**Finding the biaxial strain in the (0001) plane at which Nb2N (P-31m) reaches a target in-plane stress**

We look for the biaxial strain in the (0001) plane at which Nb2N (P-31m) has an in-plane stress of -12.40 GPa. A difference of 1.00 GPa is allowed. The runs use PBEsol in the unnamed code. The available settings are -2.4, -1.2, +1.2 and +2.4 %. Runs at any other setting are not possible.

We begin with -1.2 % and obtain -6.13 GPa. The last run gives a value that is too high. The next setting follows from the fact that more stretching needs more tensile stress. It is -2.4 %, and it gives -12.21 GPa. It is within the tolerance. So two runs were enough to reach the target.